Which of 10 crystals that contain oxygen has a minimum direct gap of 3.576 eV, within 0.100 eV? The minimum direct gap is calculated with LDA in the unnamed plane-wave code, one candidate at a time. The structures were not relaxed with the same method: that step was done earlier with PBE.

The following table gives the known mean atomic mass of each candidate.

| candidate | structure | mean atomic mass (u) |
|---|---|---|
| Ti3Se2O4 | C2 | 40.62 |
| Mg2ZnHgO4 | Amm2 | 47.32 |
| Mg2ZnGeO4 | Amm2 | 31.33 |
| CaSnB2O6 | R-3 | 27.64 |
| Mg2ZnCdO4 | Amm2 | 36.30 |
| LiNO3 | R-3c | 13.79 |
| MgSnB2O6 | R-3 | 26.06 |
| AgNO3 | R-3c | 33.97 |
| ZnSnO3 | R3c | 46.42 |
| SrSnB2O6 | R-3 | 32.39 |

We can be guided by a trend seen before in crystals that contain oxygen: those with a higher mean atomic mass mostly have a smaller minimum direct gap. The first candidate is Mg2ZnCdO4, and its minimum direct gap comes out as 1.437 eV. Since the value is too low, we look for a lower mean atomic mass. MgSnB2O6, at 26.06 u, gives 3.543 eV. This is the crystal we were looking for, so the search ends after two runs.